Minimum direct gap of crystals that contain silicon: screening for a target value

Which of 8 crystals that contain silicon has a minimum direct gap of 1.253 eV, within 0.060 eV? The minimum direct gap is calculated with LDA (VWN) in FLEUR, one candidate at a time. The crystal structures had been relaxed beforehand with PBE+D3(BJ).

The mean atomic mass, already known, is listed for each candidate:

| candidate | mean atomic mass (u) |
|---|---|
| SiS2 (P4_2/nmc) | 30.7 |
| SiSn3S8 (P-3m1) | 53.4 |
| SiS2 (I-42d) | 30.7 |
| MgAl2SiO6 (P-3m1) | 20.2 |
| SiS2 (Ibam) | 30.7 |
| SiSeS (P3m1) | 46.4 |
| SiPbCS (R3m) | 69.8 |
| SiPbN2 (P3m1) | 65.8 |

Earlier results for crystals that contain silicon show that those with a higher mean atomic mass mostly have a smaller minimum direct gap. This trend, which holds for crystals that contain silicon, was used to guide the choice.

The first candidate is SiS2 (P4_2/nmc). Its minimum direct gap comes out as 1.747 eV. This is too high, so a crystal with a higher mean atomic mass is taken next: SiSeS, with 46.4 u. It gives 1.338 eV. Linear estimate: mean atomic mass about 49.7 u. The closest remaining candidate is SiSn3S8, at 53.4 u. Result: 1.230 eV. The crystal sought is therefore this one. No further candidates were examined.